# Band gap as a selection criterion for crystals of three elements

The task is to find, among 8 crystals of three elements, one with a band gap of 1.268 eV to within 0.100 eV. Candidates are calculated one by one with r2SCAN0 in VASP. Structural relaxation had been carried out earlier with r2SCAN+rVV10.

Each candidate's mean atomic mass, known beforehand, is given in the table below.

| candidate | structure | mean atomic mass (u) |
|---|---|---|
| ScFeO3 | P4mm | 29.8 |
| BiFeO3 | P4mm | 62.6 |
| SnSb2Te4 | C2/m | 124.7 |
| GeSnSe2 | P2_1/c | 87.3 |
| GeSnSe2 | P2_1/m | 87.3 |
| Mo4TeS7 | R3m | 61.3 |
| W4TeS7 | R3m | 90.6 |
| LaFeO3 | P4mm | 48.6 |

Among crystals of three elements, a higher mean atomic mass has mostly gone with a smaller band gap in earlier results, and the choice is guided by this. Starting with Mo4TeS7, one obtains 2.193 eV. The value lies above the target, so GeSnSe2 (P2_1/c), whose mean atomic mass of 87.3 u is higher, is calculated next, giving 2.092 eV. With the result above the target, W4TeS7 follows, having a mean atomic mass of 90.6 u, which is higher. Its result is 2.354 eV. Against expectation, the result for W4TeS7 is further off, and the mean atomic mass alone cannot be relied upon. With the result above the target, SnSb2Te4 follows, having a mean atomic mass of 124.7 u, which is higher. Its result is 1.267 eV. As the value meets the target of 1.268 eV within the tolerance, the search ends with this crystal.